We want to know at what pressure the volume per atom of Al12NiAgRh2 (I4/mmm) comes to 14.50 Å³, give or take 0.05 Å³. To find out, we run PBEsol in the unnamed code. The available settings are 0, 2, 4, 6 and 8 GPa. Nothing in between can be computed.

The first run, at 0 GPa, gives 14.99 Å³. A value that is too high has to be corrected, and because pressure lowers the volume per atom, the correction means going to 2 GPa. That run gives 14.73 Å³.

Drawing a straight line through the last two results, the target lies near 3.8 GPa. The nearest available setting, 4 GPa, gives 14.50 Å³. That falls within the tolerance, so the search is finished.